# Biaxial strain in the (001) plane as a control on the in-plane stress of ThLaW2B8 (Amm2)

Using r2SCAN in the unnamed code, the biaxial strain in the (001) plane is varied until the in-plane stress of ThLaW2B8 (Amm2) lies within 0.700 GPa of −8.326 GPa. Runs are possible at -1.5, -0.75, +0.75 and +1.5 % only, so the answer has to be one of these settings.

At +1.5 %, the first run yields 6.711 GPa. The value so far is too high. Since more stretching needs more tensile stress, the next setting is −0.75 %, which gives −3.893 GPa. The last two runs, joined by a straight line, point to about −1.69 %. The run is made at −1.5 %, the nearest available setting, with a result of −8.131 GPa. That result lies close enough to −8.326 GPa, so no further run is needed.